For MnCoNi2 (Pmmm), the strain along [100] under uniaxial stress is sought at which the maximum atomic spin moment equals 2.705 μB to within 0.007 μB. The calculations use WC in SIESTA 5.4.2. Structural relaxation had been carried out earlier with PBEsol, not with the method of these calculations. The runs are restricted to the settings -3.6, -2.4, -1.2 and 0 %. Intermediate values cannot be computed.

The first run, at 0 %, gives 2.791 μB. Since the first run was made at an extreme setting and returned a value that was too high, the search can continue in one direction only. The next run used -1.2 % and gave 2.749 μB. A straight line through the last two runs reaches the target at about -2.5 %. The nearest setting available is -2.4 %, which gives 2.702 μB. This agrees with the target of 2.705 μB within the tolerance. The search stops.